## Share of P replaced by Bi as a means to set the lattice parameter a of SrSbP (P4/nmm)

At which share of P replaced by Bi does the lattice parameter a of SrSbP (P4/nmm) reach 4.6651 Å, within 0.0100 Å? We answer this with PBEsol calculations in VASP 6.6.1. Calculations are available only at 0, 25, 50, 75 and 100 %.

We begin at 75 % and obtain 4.6201 Å. A second point is needed, as the value is too low and its trend unknown. At 50 %, it is 4.5573 Å. From a straight line through the last two points, the target lies near 93 %. The run at 100 %, closest to it, yields 4.6634 Å. This is within tolerance, and the search ends.